At what biaxial strain in its plane does the electron affinity of InSe (single layer) come to 4.69 eV, within 0.03 eV? To find out, we ran PBE calculations in VASP at several settings. Because runs can only be done at 0, +1.2, +2.4 and +4.8 %, the question has to be settled at one of these settings.

A first run at 0 % comes out at 4.55 eV. The first run used the setting at the very end of the range, and its result came out too low. That leaves only the settings on one side of it, so the next run used +2.4 %, which gave 4.83 eV. The linear estimate from the last two runs is about +1.2 %. The closest setting we can use is +1.2 %, which yields 4.69 eV. This meets the tolerance, and the search is finished.